Among 14 crystals that contain titanium, the one with a density of 8.51 g/cm³ is to be found, to within 0.20 g/cm³. The candidates are calculated one at a time in VASP 6.6.1 with r2SCAN.

For all candidates, the mean atomic mass is known in advance. It is given in the table below.

```
candidate            mean atomic mass (u)
TiSi4C5 (Imm2)                         22
Yb2Ti2O7 (Fd-3m)                       50
HfTiS4 (Cmmm)                          59
LaTiAlPbO6 (F-43m)                     52
Ti2NiPd3Ge3 (Amm2)                     77
BaTiS3 (P3m1)                          56
TiNF (half-Heusler)                    27
TiNb5N6 (R32)                          50
TiSiSnO6 (P1)                          32
KHf2TiO6 (Amm2)                        54
HfTi2C3 (I4/mmm)                       52
BaNaTiNbO6 (F-43m)                     40
TiNbVN3 (Imm2)                         39
TiPt (Pmma)                           121
```

Earlier results for crystals that contain titanium show that those with a higher mean atomic mass mostly have a higher density. This is used to guide the choice of the next candidate.

The calculation is first made for TiNbVN3, giving 6.68 g/cm³.

A higher mean atomic mass should bring the value up, so BaTiS3 is chosen, with 56 u. Its result is 3.94 g/cm³.

For BaTiS3, the result moved away from the target rather than towards it. It can be seen that mean atomic mass is not the only thing that matters. The search is therefore carried on. A higher mean atomic mass should bring the value up, so TiPt is chosen, with 121 u. Its result is 13.05 g/cm³.

This result is too high, so a crystal with a lower mean atomic mass is chosen next: Ti2NiPd3Ge3, whose mean atomic mass is 77 u. It gives 8.43 g/cm³.

Since the result is close enough to the target, 8.51 g/cm³, this crystal is taken as the answer.